**Identification of a crystal with a prescribed linear thermal expansion coefficient at 300 K among crystals with the rock-salt structure**

Among 13 crystals with the rock-salt structure, a crystal with a linear thermal expansion coefficient at 300 K of 13.3 ×10⁻⁶/K within 1.0 ×10⁻⁶/K is sought. The candidates are calculated one after another with PBEsol in VASP 6.6.1.

The shear modulus of each candidate, known from earlier calculations, is listed in the following table.

```
candidate  shear modulus (GPa)
CaSe                        35
MgS                         55
CaTe                        25
LiF                         54
MgO                        128
KF                          18
CaO                         80
LiBr                        19
CaS                         42
YN                         129
ZrB                         87
TlI                          7
YAs                         54
```

For crystals with the rock-salt structure, it is known from earlier results that the linear thermal expansion coefficient at 300 K is mostly smaller where the shear modulus is higher. This relation served as a guide in the search. The search is begun with YAs, giving 10.1 ×10⁻⁶/K. This result is too low, so a crystal with a lower shear modulus is taken next: CaSe, with a shear modulus of 35 GPa. It gives 14.6 ×10⁻⁶/K. A straight-line estimate through the latest two results gives a shear modulus of about 40 GPa. Of the candidates not yet calculated, CaS lies nearest, at 42 GPa, and yields 13.4 ×10⁻⁶/K. This crystal meets the target within the tolerance and is thus the one being looked for.